Finding the right pressure for a chosen density in Sr3SiSe (P3m1)

At which pressure does the density of Sr3SiSe (P3m1) reach 3.64 g/cm³, to within 0.03 g/cm³? Calculations with PBE in VASP can answer that. Not every setting is open to calculation. Runs can be carried out at 0, 1, 2 and 4 GPa only.

A first calculation is made at 0 GPa. It returns 3.47 g/cm³.

The result so far is too low, and physics points the way: pressure raises the density. Moving accordingly to 2 GPa gives 3.79 g/cm³.

Drawing a straight line through the last two results points to roughly 1.1 GPa. The closest setting on offer, 1 GPa, yields 3.65 g/cm³.

That meets the target within the tolerance, so no further runs are needed.